To identify which of 11 crystals of two elements had a transverse speed of sound of 5.0 km/s within 0.1 km/s, the candidates were calculated individually with rev-vdW-DF2 in VASP.

The following table records the volume per atom of the candidates, taken from calculations made earlier.

```
candidate           volume per atom (Å³)
AlSb (wurtzite)                     29.8
BAs (zinc blende)                   13.9
CdSe (zinc blende)                  29.1
SiC (P6_3mc)                        10.4
CuTe (rock salt)                    20.4
SnS (Pnma)                          24.6
CdTe (wurtzite)                     35.4
InN (zinc blende)                   15.9
TiS2 (Pa-3)                         17.8
InN (wurtzite)                      15.8
ZnO (zinc blende)                   12.1
```

In earlier results for crystals of two elements, crystals whose volume per atom was larger mostly had a lower transverse speed of sound. Candidates were chosen with this in mind.

1. For CdSe, the first candidate, the calculated transverse speed of sound was 1.6 km/s.
2. Being too low, the result led to the choice of BAs, a crystal with a smaller volume per atom of 13.9 Å³, which yielded 4.9 km/s.

This result identified the crystal that had been sought, after two runs.